Our question is at what biaxial strain in the (111) plane the volume per atom of Ba4Bi3 (I-43d) reaches 41.2 Å³, allowing a tolerance of 0.1 Å³. To answer it, we run calculations with PBEsol in VASP 6.6.1. Only -1.5, -0.75, 0, +0.75 and +1.5 % are available as settings for the runs, and any answer must be chosen from among them.

At +1.5 %, the starting point of the search, the result is 41.8 Å³. Since the result so far is too high and since stretching a crystal usually gives it more volume, the sensible next step is 0 %. Running it gives 41.1 Å³.

This is close enough to 41.2 Å³ to count as a match, so no further runs are needed. In total we made two runs. For a more precise answer, interpolation between the runs puts exactly 41.2 Å³ at about +0.214 %.